The question is which of 12 crystals of space group I-42m has an isotopically pure lattice thermal conductivity at 300 K of 73.8 W/(m K), within 5.0 W/(m K). The isotopically pure lattice thermal conductivity at 300 K is calculated with PBEsol in VASP 6.6.1, one candidate at a time. For all candidates, the mean atomic mass is known beforehand, as shown below.

\begin{tabular}{lr}
\hline
candidate & mean atomic mass (u) \\
\hline
Al3InSb4 & 85.35 \\
Zr3HfO8 & 48.35 \\
B4Sb3As & 60.43 \\
Si7Sn & 39.41 \\
Si7C & 26.08 \\
AlGa2InAs4 & 72.62 \\
InCd2AgSe4 & 95.42 \\
MgZn3Te4 & 91.36 \\
ZrHf3O8 & 62.89 \\
Zn2AlCuS4 & 43.69 \\
CdAg2SnTe4 & 119.66 \\
Ga3AlN4 & 36.52 \\
\hline
\end{tabular}

In earlier results for crystals of space group I-42m, the isotopically pure lattice thermal conductivity at 300 K mostly falls as the mean atomic mass rises, and this relation guided which candidate came next. The initial candidate, Zr3HfO8, has a calculated isotopically pure lattice thermal conductivity at 300 K of 3.9 W/(m K). The value being too low, the search turns to Si7C, which has a lower mean atomic mass (26.08 u). Its calculated value is 77.0 W/(m K). Its result meets the target of 73.8 W/(m K) within the tolerance, which identifies it as the crystal sought.